### Search over pressure for a chosen lattice parameter a of CaO (rock salt)

For CaO (rock salt), the pressure that gives a lattice parameter a of 4.729 Å, within 0.006 Å, is sought with rigid-ion Morse calculations in LAMMPS. Runs can be made at 0, 4, 8 and 12 GPa and at no other settings.

The search starts at 0 GPa and gets 4.775 Å.
So far the result is too high, and pressure usually shortens the lattice parameters. The search therefore moves to 4 GPa: 4.726 Å.
This is within tolerance of the target, 4.729 Å, and the search ends after two runs.